The pressure required for CdTe (zinc blende) to have an elastic constant C12 of 50.54 GPa, within a tolerance of 1.00 GPa, is found through a series of PBEsol calculations in Quantum ESPRESSO. Calculations are available only at the settings 0, 1.5, 3 and 6 GPa.

The opening run is made at 1.5 GPa and gives 43.16 GPa. To learn which way to move from a value below the target, a second calculation is carried out at 0 GPa. It gives 35.74 GPa. A linear estimate from the last two results places the target near 3.0 GPa. The closest setting available, 3 GPa, yields 50.45 GPa. The target of 50.54 GPa is thereby met within the tolerance, and the search ends after three runs.